## The maximum zone-centre phonon frequency without LO shift of GeSeS (P3m1) as a function of biaxial strain in the (0001) plane

The goal is a maximum zone-centre phonon frequency without LO shift of 336.75 cm⁻¹ for GeSeS (P3m1), within 0.70 cm⁻¹. We vary the biaxial strain in the (0001) plane and calculate with SevenNet-l3i5+D3(BJ) in SevenNet. Calculations are available only at -2.4, -1.6, -0.8 and 0 %.

A first run at 0 % yields 323.02 cm⁻¹. The search began at an end of the available settings. That result falls short of the target. The next candidate is -1.6 %, on the only side left. It yields 331.97 cm⁻¹. The last two runs suggest, by a straight line, about -2.45 %. The closest setting we can use is -2.4 %. It yields 336.52 cm⁻¹. The tolerance is met, and the search ends here.